## The pressure required for a given density of BaTi2PbO6 (Amm2)

Calculations with PBEsol in VASP 6.6.1 are used to find the pressure at which the density of BaTi2PbO6 (Amm2) comes to 7.36 g/cm³, allowing a deviation of 0.04 g/cm³. It should be understood that results can be obtained solely at 0, 5, 10 and 20 GPa.

The initial run is made at 0 GPa. It gives 7.12 g/cm³. The next run uses 10 GPa and gives 7.59 g/cm³. This setting was chosen because the value so far was too low, and pressure raises the density.

A linear estimate from the last two results places the target near 5.1 GPa. The run is therefore made at 5 GPa, the closest setting available, and yields 7.38 g/cm³. It agrees with the target of 7.36 g/cm³ within the tolerance, which concludes the search.